**Finding the pressure that gives ZnSnO2 (P4mm) a target band gap**

The aim was a band gap of 1.2 eV for ZnSnO2 (P4mm), to within 0.1 eV, by adjusting the pressure. The calculations used PW91 in FLEUR MaX-R8.1. The geometries used here come from an earlier relaxation with PBE+D3(BJ). Runs are possible at 0, 2, 4 and 6 GPa and at no other settings.

At 4 GPa, the calculation gives 0.9 eV. The value is below the target. Since one point does not indicate the direction, I tried 6 GPa next, which gave 0.6 eV. A straight line through the last two runs reaches the target at about 2.0 GPa. The nearest available setting is 2 GPa, which gave 1.2 eV. With the result inside the tolerance, the search stops at this point.